The aim was to identify, among 9 films that contain rubidium, a crystal whose electron affinity is 1.42 eV to within 0.07 eV, with each candidate calculated in turn by HSE06@PBE in GPAW. The geometries were taken from earlier relaxations performed with PBEsol. For each candidate, the table below gives the band gap obtained in earlier calculations.

```
candidate       crystal structure    film  band gap (eV)
RbGeCl3(100)               P2_1/m   5.5 Å          4.910
RbF(001)                rock salt  14.0 Å          6.812
RbK2Cl3(110)               I4/mmm   6.3 Å          6.103
RbK5Cl6(010)                 C2/m  20.0 Å          5.685
CsRbSe(100)                P4/nmm   8.6 Å          2.247
Rb4PdPtC4(010)               C2/m   8.0 Å          1.617
RbInBr4(010)               P2_1/c   7.2 Å          3.811
RbTlO(100)                 P4/nmm   7.6 Å          1.351
RbLiS(100)                 P4/nmm   8.7 Å          3.079
```

Since earlier results for films that contain rubidium show that a larger band gap mostly goes with a smaller electron affinity, the candidates are chosen with this in mind. We began with RbGeCl3(100), whose electron affinity comes out as 2.10 eV. With the result above the target, we turned to RbK2Cl3(110), whose band gap of 6.103 eV is larger, and found 1.04 eV. On a linear estimate from the two most recent results, the target corresponds to a band gap near 5.675 eV. The closest remaining candidate is RbK5Cl6(010), at 5.685 eV. Its result is 1.19 eV. The search therefore concludes without finding a suitable crystal. According to the guiding rule and the values obtained so far, the band gap of the wanted crystal should lie between 4.910 eV and 5.685 eV, but every untried candidate lies outside this window. The nearest value, 1.19 eV, was found for RbK5Cl6(010).